### Which share of F replaced by Cl gives RbF (rock salt) the right volume per atom

Here we're looking for the share of F replaced by Cl that gives RbF (rock salt) a volume per atom of 26.31 Å³, within 0.60 Å³. The calculations are done with PBEsol in Quantum ESPRESSO 7.5. Keep in mind that the choices are 0, 25, 50, 75 and 100 %. We can't do a run at any other setting.

At 50 %, the result is 29.79 Å³. We're over the target. To see which way things go, we try 25 %, and that gives 26.34 Å³. This is close enough to 26.31 Å³, within the tolerance, so the search is done after two runs.